We search 9 crystals that contain selenium for a maximum zone-centre phonon frequency without LO shift of 307 cm⁻¹, within 6 cm⁻¹, running PET-OMat-S in UPET on a single candidate at each step. The following table gives the mean atomic mass of the candidates, known before the search.

| candidate | structure | mean atomic mass (u) |
|---|---|---|
| ZnPb3Se3S | R3m | 119.5 |
| ZnCd5Se4S2 | P3m1 | 84.0 |
| Zn3CdSe4 | P3m1 | 78.1 |
| BaSe | rock salt | 108.2 |
| MgZn3CdSe5 | R3m | 72.8 |
| Al4GaHgSe8 | F-43m | 72.1 |
| Ga4TeSeS2 | Pm | 68.7 |
| Fe2TeSe | R-3m | 79.6 |
| Cd5TeSe4 | I-4m2 | 100.6 |

Among crystals that contain selenium, a higher mean atomic mass mostly goes with a lower maximum zone-centre phonon frequency without LO shift, according to earlier results. The search uses this to choose among the candidates. First, we calculate Ga4TeSeS2 and obtain 341 cm⁻¹. To bring the result down toward the target, we choose a higher mean atomic mass: Zn3CdSe4 with 78.1 u, giving 224 cm⁻¹. Joining the last two results by a straight line gives a mean atomic mass of roughly 71.4 u. We take Al4GaHgSe8 (72.1 u), the nearest candidate left, and obtain 332 cm⁻¹. A linear estimate from the last two results points to a mean atomic mass near 73.5 u. The closest remaining candidate is MgZn3CdSe5, at 72.8 u, and it yields 306 cm⁻¹. This meets the target of 307 cm⁻¹, and the search stops after four runs.